The task: find the shear strain between [001] and [100] that gives NbW2Mo (Imm2) a mean nearest-neighbour distance of 2.7020 Å, within 0.0050 Å. We use PBE in Quantum ESPRESSO 7.5. The available runs use 0, +1.8, +3.6 and +5.4 %, and nothing lies in between.

At 0 %, the first calculation yields 2.7588 Å. The search starts at the end of the available range, but the value there is too high. As a result, every remaining candidate lies on one side, and +3.6 % comes next. It yields 2.7126 Å. Still not far enough, so the search moves further to +5.4 %, which gives 2.6891 Å. The search ends without a setting that fits. The results for the neighbours +3.6 % and +5.4 % enclose the target of 2.7020 Å, but each misses it by more than the tolerance. The best available choice is +3.6 %, which gives 2.7126 Å, while a straight line between the two points reaches 2.7020 Å at about +4.4 %.